## Target lattice parameter b of HfTi3O8 (C222): search over pressure

Which pressure gives HfTi3O8 (C222) a lattice parameter b of 9.257 Å, within 0.030 Å? This is determined with PBEsol in SIESTA. Runs are possible only at the following settings: 0, 4, 8, 12 and 16 GPa.

A first run at 0 GPa yields 9.861 Å. So far the result is too high, and because pressure usually shortens the lattice parameters, the search moves to 8 GPa: 9.558 Å. By a straight line through the last two runs, the target lies near 15.9 GPa. At 16 GPa, the nearest available setting, the result is 9.269 Å. That is close enough to the target, so the search stops here.